### Selection of crystals that contain iridium by volume per atom

The aim is to identify, among 15 crystals that contain iridium, a crystal whose volume per atom is 14.483 Å³ within 0.200 Å³. Calculations with r2SCAN in GPAW 26.7.0 are performed on one candidate at a time. The table below gives the mean atomic mass, known in advance, for every candidate.

```json
[
  {"candidate": "HfFeIr6 (Fm-3m)", "mean atomic mass (u)": 173.5},
  {"candidate": "TaIr3 (Cu3Au type)", "mean atomic mass (u)": 189.4},
  {"candidate": "IrWO5 (Amm2)", "mean atomic mass (u)": 65.2},
  {"candidate": "Li2GaIr (F-43m)", "mean atomic mass (u)": 69.0},
  {"candidate": "Pd5IrSi2Ge (Amm2)", "mean atomic mass (u)": 94.8},
  {"candidate": "Sr2TiIrO6 (P4/mmm)", "mean atomic mass (u)": 51.1},
  {"candidate": "YIr2 (cubic Laves)", "mean atomic mass (u)": 157.8},
  {"candidate": "Al2Ir (P4/mmm)", "mean atomic mass (u)": 82.1},
  {"candidate": "Al2RhIr (P4/mmm)", "mean atomic mass (u)": 87.3},
  {"candidate": "RhIr (P4/mmm)", "mean atomic mass (u)": 147.6},
  {"candidate": "NbCo2Ir (P4/mmm)", "mean atomic mass (u)": 100.7},
  {"candidate": "LaIr3 (R-3m)", "mean atomic mass (u)": 178.9},
  {"candidate": "AlIr (CsCl type)", "mean atomic mass (u)": 109.6},
  {"candidate": "Al2CoIr (Heusler)", "mean atomic mass (u)": 76.3},
  {"candidate": "TiAlIrRu (P4mm)", "mean atomic mass (u)": 92.0}
]
```

Among crystals that contain iridium, previous calculations indicate that a higher mean atomic mass generally accompanies a larger volume per atom. The search is directed accordingly.

1. Starting with NbCo2Ir, the calculated volume per atom amounts to 12.878 Å³.
2. Because this value is below the target, the next calculation concerns RhIr, whose mean atomic mass is higher, at 147.6 u. It returns 14.077 Å³.
3. A straight line through the last two results places the target at a mean atomic mass of about 163.5 u. Among the remaining candidates, YIr2 comes nearest, with 157.8 u, and gives 17.842 Å³.

Taken together with the guiding rule, the results place the mean atomic mass of the desired crystal between 147.6 u and 157.8 u, in keeping with the target of 14.483 Å³. No candidate yet to be examined has a mean atomic mass in this range, and the search therefore concluded without a result. Of the crystals computed, RhIr came closest, with 14.077 Å³.